**Locating the pressure at which GePBr (P6_3mc) attains a given volume per atom**

For GePBr (P6_3mc), the question is which pressure brings the volume per atom to 21.44 Å³, within 0.09 Å³. This is answered by calculations with r2SCAN+D3(BJ) in GPAW. Runs are limited to 0, 1, 2 and 3 GPa, and no intermediate settings are available.

At 0 GPa, the starting point, the result is 23.27 Å³. Physically, pressure lowers the volume per atom. As the value so far is too high, the next run was made with 1 GPa, which yields 22.52 Å³. The last two results define a straight line that meets the target at about 2.4 GPa. At 2 GPa, the nearest setting available, the value is 21.96 Å³. A straight line through the last two runs reaches the target at about 2.9 GPa. The nearest available setting is 3 GPa, which gives 21.50 Å³. This agrees with the target of 21.44 Å³ within the tolerance, and the search ends after four runs.

The following table collects all of these runs in the sequence in which they were performed.

| pressure (GPa) | volume per atom (Å³) |
|---|---|
| 0 | 23.27 |
| 1 | 22.52 |
| 2 | 21.96 |
| 3 | 21.50 |